For BaZrTiSnO6 (P4mm), the biaxial strain in the (001) plane is varied until the band gap equals 1.033 eV within 0.008 eV. All runs use PBEsol in SIESTA 5.4.2. The geometries used here come from an earlier relaxation with r2SCAN. Runs are restricted to the settings -2.25, -1.5, -0.75 and 0 %.

First, 0 % is tried, giving 1.188 eV. The result from the first run, made at one end of the settings, is too high. The search is thus confined to one side, and -1.5 % follows. The value obtained is 1.092 eV. A straight line through the two latest results meets the target at about -2.42 %. The setting -2.25 % is taken as nearest and gives 1.037 eV. The search is complete after three runs: at -2.25 %, the result is 1.037 eV.